To see where the mean nearest-neighbour distance of ZnCd2Se2S (Cm) comes to 2.4887 Å within 0.0010 Å, I varied the biaxial strain in the (100) plane and calculated each case with r2SCAN in VASP 6.6.1. The settings available to me are -2, -1, 0, +1 and +2 %, and nothing in between.

I started at 0 % and got 2.5021 Å. The last result was too high, and since stretching a crystal usually moves its atoms apart, -1 % was the sensible next setting. That run gave 2.4960 Å. From a linear estimate based on the last two results, the target should lie near -2.2 %. I ran the closest available setting, -2 %, and got 2.4891 Å. This is close enough to 2.4887 Å, and the search ended with that run.